The question is which of 10 crystals that contain lanthanum has a longitudinal speed of sound of 5.192 km/s, within 0.090 km/s. The longitudinal speed of sound is calculated with CHGNet 0.3.0 in the chgnet package, one candidate at a time. The mean atomic mass of each candidate is already known and is listed below.

```
candidate    structure  mean atomic mass (u)
La2TiFeO6       P4/mmm                    48
LaFe2BiO6           R3                    56
K2La2V3O10      I4/mmm                    39
La2TiBiO6           R3                    63
La2ScFeO6       P4/mmm                    47
LaScFeBiO6          R3                    54
LaPb3       Cu3Au type                   190
LaScRuBiO6          R3                    59
LaLu2FeO6         Amm2                    64
La2NiSnO6       P2_1/c                    55
```

In earlier results for crystals that contain lanthanum, the longitudinal speed of sound was mostly lower where the mean atomic mass was higher. I took this as the guide for the search.

The first candidate is LaPb3, with a longitudinal speed of sound of 2.407 km/s. The result is below the target, so I took LaLu2FeO6, with a lower mean atomic mass of 64 u. It gives 5.171 km/s. This crystal is the one being sought, so the search ends after two runs.